It is to be determined at which pressure the minimum direct gap of H2C5S2N2 (P2_1/c) reaches 1.636 eV, within 0.020 eV. This is answered by calculations with LDA in CP2K. Prior to these calculations, all structures were relaxed with HSE06+D3. Calculations can be performed only at 0, 2, 4 and 6 GPa.

Starting at 0 GPa, the first result is 1.793 eV. With the first run made at a limit of the range and its value too high, settings on only one side are left for consideration. 4 GPa is selected next. The result is 1.503 eV.

A linear estimate places the target at about 2.2 GPa. Since 2 GPa is the nearest setting available, the next run is made there, with a result of 1.627 eV. This is within the tolerance around the target of 1.636 eV, and the search is ended after three runs.

The runs described in this section are collected below in the sequence in which they were made.

\begin{tabular}{lr}
\hline
pressure (GPa) & minimum direct gap (eV) \\
\hline
0 & 1.793 \\
4 & 1.503 \\
2 & 1.627 \\
\hline
\end{tabular}